Among 13 crystals of four elements, we seek a band gap of 1.68 eV, allowing a deviation of 0.10 eV. Calculations with r2SCAN in GPAW 26.7.0 proceed one candidate at a time. The crystal structures used here come from an earlier relaxation with PBEsol.

The following table lists the mean atomic mass of each candidate, which is known beforehand.

| candidate | structure | mean atomic mass (u) |
|---|---|---|
| HfTaNiSi2 | I-4m2 | 94.86 |
| ZnCu2GeTe4 | I-42m | 96.94 |
| ZrHfWC3 | P3m1 | 81.60 |
| Mg3Zn2CdTe6 | P3m1 | 90.14 |
| K2SnAs2S6 | P-3 | 49.01 |
| YAgSO | Pmm2 | 61.21 |
| MgGaInO4 | Imma | 38.98 |
| GaInAsN | P3m1 | 68.37 |
| Cs2NaLaCl6 | Fm-3m | 64.04 |
| Y4AlGaN6 | R3 | 44.70 |
| GaIn2AsP2 | Cc | 72.71 |
| Na4ZrSnSe6 | P1 | 64.64 |
| AlGaInP3 | P3m1 | 50.74 |

The choice of the next candidate follows a trend seen in earlier results for crystals of four elements: a higher mean atomic mass mostly comes with a smaller band gap. A first calculation, for Na4ZrSnSe6, returns 0.97 eV. The value lies below the target. We therefore choose AlGaInP3, with a lower mean atomic mass of 50.74 u, and obtain 1.57 eV. A linear estimate from the last two results places the target near a mean atomic mass of 48.19 u. We take K2SnAs2S6, the closest of those left at 49.01 u, and obtain 1.58 eV. This is the crystal the search looks for, and the search ends after three runs.